For BP (zinc blende), the question is at which strain along [110] under uniaxial stress the band gap reaches 0.967 eV, within 0.009 eV. Calculations with WC in Elk 10.4.9 answer it one run at a time. Before these calculations, each structure was relaxed with another method, PBEsol. It helps to keep in mind that the calculations cover just -1.5, -1, -0.5 and 0 %, and nothing beyond these settings.

Starting at 0 %, the calculation returns 1.144 eV. The first run already used a setting at one end of the available range, and its result came out too high. That leaves only settings on one side to try, so the next run uses −1 %. It gives 1.030 eV. A linear estimate from the last two runs puts the target near −1.55 %. The nearest setting we can use is −1.5 %, and it yields 0.970 eV. With this, the target of 0.967 eV is met within the tolerance, and no further runs are needed.